Which of 11 crystals that contain rubidium has a maximum zone-centre phonon frequency without LO shift of 94.4 cm⁻¹, within 20.0 cm⁻¹? To answer this, the maximum zone-centre phonon frequency without LO shift is calculated for one candidate at a time with MACE-MPA-0 in MACE.

The following table lists the mean nearest-neighbour distance of each candidate, known from earlier calculations.

```
candidate,structure,mean nearest-neighbour distance (Å)
RbLi2Sb,Heusler,3.1922
Rb2PbO3,Cmcm,2.3607
RbRu2Ge2,Fddd,2.6193
CsRbH2,R-3m,3.0596
RbSn2Sb3O12,R-3,1.9814
RbScPBr,R3m,2.8896
RbScZnN2,P-4m2,2.3177
RbYTe2,P6_3/mmc,3.2624
RbCl,rock salt,3.3326
RbCaInP2,P-4m2,2.8853
Rb3LiO2,Pn-3m,2.8584
```

For crystals that contain rubidium, earlier results indicate that the maximum zone-centre phonon frequency without LO shift is mostly lower where the mean nearest-neighbour distance is larger. This trend guides the choice.

For the first candidate, RbSn2Sb3O12, the maximum zone-centre phonon frequency without LO shift comes out as 813.9 cm⁻¹.

A larger mean nearest-neighbour distance is needed after this high result, and RbCl, at 3.3326 Å, is calculated next, giving 98.3 cm⁻¹.

That crystal meets the target of 94.4 cm⁻¹, and the search stops here.